Search over biaxial strain in the (10-10) plane for a target maximum zone-centre phonon frequency without LO shift in WC (WC type)

Using PBEsol in the unnamed plane-wave code, the biaxial strain in the (10-10) plane is varied until the maximum zone-centre phonon frequency without LO shift of WC (WC type) lies within 1.00 cm⁻¹ of 603.87 cm⁻¹. Only the settings 0, +0.75, +1.5 and +2.25 % were available for the runs.

At 0 %, the first run yields 623.06 cm⁻¹. Starting at the edge of the range produced a result that was too high. The search therefore continues on the one remaining side with +0.75 %, for which the calculation gives 612.72 cm⁻¹. According to a straight line through the two latest runs, the target should be met near +1.39 %. The nearest setting, +1.5 %, gives 603.70 cm⁻¹. That result lies close enough to 603.87 cm⁻¹, so no further run is needed.

In the table below, the runs described so far are listed in the order in which they were carried out.

| strain (%) | max. phonon at Γ, no LO shift (cm⁻¹) |
|---|---|
| 0 | 623.06 |
| 0.75 | 612.72 |
| 1.5 | 603.70 |